We search for the biaxial strain in the (001) plane that brings the volume per atom of HfTiSiC (Pmn2_1) to 13.636 Å³ ± 0.050 Å³, using PET-OMAD-S in UPET 0.3.1. No settings other than -2.4, -1.2, 0, +1.2 and +2.4 % can be run.

We start at 0 % and obtain 13.138 Å³. The current value is too low. It is known that stretching a crystal usually gives it more volume. Accordingly, +1.2 % comes next and yields 13.380 Å³. A straight line through the last two runs reaches the target at about +2.5 %. The nearest available setting is +2.4 %, which gives 13.637 Å³. That matches the target of 13.636 Å³ within the tolerance, and the search stops here.